Search for the share of S replaced by Se that brings the mean nearest-neighbour distance of PtSnS4 (single layer) to 2.5176 Å, within 0.0070 Å. The values are calculated with PBEsol in CP2K 2026.2. Runs can be made only at 0, 25, 62.5, 87.5 and 100 %. Settings in between cannot be run.

Start at 0 %. Result: 2.4241 Å. A value that is too low at an end setting leaves one direction open. The search takes that direction. 25 % gives 2.4498 Å. By a linear estimate the target lies near 91 %. The nearest setting available is 87.5 %. Result: 2.5208 Å. The result is close enough to the target 2.5176 Å. No further run is needed.